**How we picked a crystal by its longitudinal speed of sound from crystals of space group R3m**

The question was which of 10 crystals of space group R3m had a longitudinal speed of sound of 4.897 km/s, within 0.200 km/s. We calculated the longitudinal speed of sound one candidate at a time, with LDA in VASP. What we knew going in was the mean atomic mass of each candidate, shown below.

```
candidate    mean atomic mass (u)
ZnSiN2                       30.4
MgZnTe2                      86.2
AlBP2                        24.9
GaBP2                        35.6
AlBN2                        16.5
Zn3Cd2Se2S3                  67.5
GeS                          52.3
AlBSbN                       43.4
Sn4SeS7                      64.9
AlBAs2                       46.9
```

Earlier results for crystals of space group R3m showed that those with a higher mean atomic mass mostly had a lower longitudinal speed of sound. We used that to guide the choice. The first candidate was AlBN2, and its longitudinal speed of sound came out as 11.664 km/s. With the result above the target, we chose Zn3Cd2Se2S3, which had a higher mean atomic mass at 67.5 u, and got 4.535 km/s. We drew a straight line through the last two points, which hit the target at a mean atomic mass of about 64.9 u. The closest remaining candidate was Sn4SeS7 (64.9 u), and it came out at 4.141 km/s. Against the rule, Sn4SeS7 ended up further from the target, a reminder that mean atomic mass was not everything. We carried on. With the result below the target, we chose GeS, which had a lower mean atomic mass at 52.3 u, and got 5.009 km/s. That matched the target of 4.897 km/s, and the search ended after four runs.